**Locating the biaxial strain in the (0001) plane at which MnSnO3 (R-3) attains a target mean nearest-neighbour distance**

At which biaxial strain in the (0001) plane does the mean nearest-neighbour distance of MnSnO3 (R-3) come to 2.0565 Å, within 0.0030 Å? This question is addressed by rigid-ion Morse calculations performed with LAMMPS. No settings other than -3, -1.5, 0, +1.5 and +3 % were included in the calculations.

The first calculation, at 0 %, gives 2.0429 Å. The present value is too low. Because stretching a crystal usually moves its atoms apart, the appropriate next setting is +1.5 %, and this yields 2.0574 Å. As this matches 2.0565 Å within the tolerance, the procedure is complete after two runs. Interpolating between the calculated points, the target of 2.0565 Å itself would be attained at about +1.41 %.